Using HSE06 in PySCF, I look for the pressure at which the band gap of In4Se3S (R3m) equals 1.1 eV, within 0.1 eV. The crystal structures come from an earlier relaxation with PBE+D3(BJ). You can choose among 0, 1, 2 and 4 GPa, since these are the settings at which runs can be done.

At 0 GPa, the first result is 0.7 eV. My first run already used a setting at one end of the range, and its value came out too low. That leaves only settings on one side, so I try 2 GPa next. It gives 0.9 eV. By a straight line through the two most recent points, the target lies at about 4.0 GPa. At 4 GPa, the closest setting I can use, I get 1.1 eV. That is close enough to 1.1 eV, and the search ends.